**The band gap of GaInSe2 (single layer) as a function of the biaxial strain in its plane**

This part of the report searches for the biaxial strain in its plane that gives GaInSe2 (single layer) a band gap of 1.220 eV, within 0.020 eV, based on calculations with PBE in CP2K. Only the settings -0.75, 0, +0.75 and +1.5 % were available for the runs.

A first run was made at +1.5 % and gave 1.101 eV. A value below the target was obtained in the first run, which used a setting at one end of the range. The search is therefore continued on the one remaining side, with 0 %. The result is 1.362 eV. The last two runs give a straight line that meets the target at roughly +0.82 %, and the run at the closest available setting, +0.75 %, gives 1.226 eV. Since this result lies within the tolerance, the search was complete after three runs.